Finding a target effective electron mass among crystals of space group Fd-3m

17 crystals of space group Fd-3m. Looking for an effective electron mass of 0.521 mₑ (within 0.030 mₑ). One calculation per candidate, PBEsol in GPAW.

The table lists the band gap for each candidate. These values come from earlier calculations.

```
candidate  band gap (eV)
La2Sn2O7            2.84
SiO2                5.43
Nb2Cd2O7            1.99
Lu2Zr2O7            2.23
Cd2Sb2O7            0.57
Lu2Ti2O7            2.54
SnS2                1.06
WN2                 0.67
LiSbTe2             0.90
MgZnSe2             0.33
Hf3N4               0.77
RbAlO2              3.31
TiO2                3.31
Ta2Cd2O7            2.01
Sc2Ti2O7            2.24
Sc2Si2O7            3.83
V2Cd2O7             1.42
```

Earlier results on crystals of space group Fd-3m: band gap and effective electron mass mostly rise together. A larger band gap usually means a larger effective electron mass. This guides which candidate to try.

Run 1 is Nb2Cd2O7. Its effective electron mass comes out at 0.320 mₑ. Too low a result points to a larger band gap, and Lu2Ti2O7, at 2.54 eV, is calculated next, yielding 0.936 mₑ. From the last two results, a straight line points to a band gap of about 2.17 eV. Ran Lu2Zr2O7 (2.23 eV): 0.536 mₑ. That matches the target of 0.521 mₑ. This is the crystal we looked for.